For Sn4Te2SeS (Pm), we search for the biaxial strain in the (001) plane that brings the band gap to 0.82 eV, allowing a deviation of 0.01 eV. All runs use r2SCAN in GPAW. Only the following settings are available for runs: -0.8, 0, +0.8 and +1.6 %.

We begin at 0 % and obtain 0.77 eV. This is too low, and one run cannot tell us which way to go. A second run at +1.6 % gives 0.69 eV. From a straight line through the last two points we estimate −1.00 %. The closest setting available is −0.8 %, giving 0.82 eV. Since this is within the tolerance, the search is finished after three runs.

Here is the full list of runs from this exercise, kept in the order of calculation.

| strain (%) | band gap (eV) |
|---|---|
| 0 | 0.77 |
| 1.6 | 0.69 |
| −0.8 | 0.82 |